## Search among crystals of space group R3m for a target mean nearest-neighbour distance

Candidates: 14 crystals of space group R3m. Target: a mean nearest-neighbour distance of 2.776 Å, within 0.030 Å. Method LDA, code CP2K, one candidate per run.

The following table gives the known mean atomic mass of every candidate.

```
candidate	mean atomic mass (u)
GeSb2Te2Se2	104.18
SbAsTeSe2	96.44
In2Te2S	103.38
In2GeTe4	116.10
AlInP2	50.94
Ti3GeO8	28.69
SiSn2C	69.38
HgTe2C	116.95
AlIn3Sb3N	93.84
Al4GeC2	29.23
Ga3Sb2As2N3	64.46
GaInSbN	80.08
GaAlAs2	61.64
MnBiSbTe4	128.01
```

The choice follows a trend seen in earlier results for crystals of space group R3m: where the mean atomic mass is higher, the mean nearest-neighbour distance is mostly larger.

Starting with GeSb2Te2Se2 gives a mean nearest-neighbour distance of 2.844 Å.

Since the value is above the target, a candidate with a lower mean atomic mass follows: SbAsTeSe2, at 96.44 u. Result: 2.771 Å.

This is the crystal that was looked for, after two runs.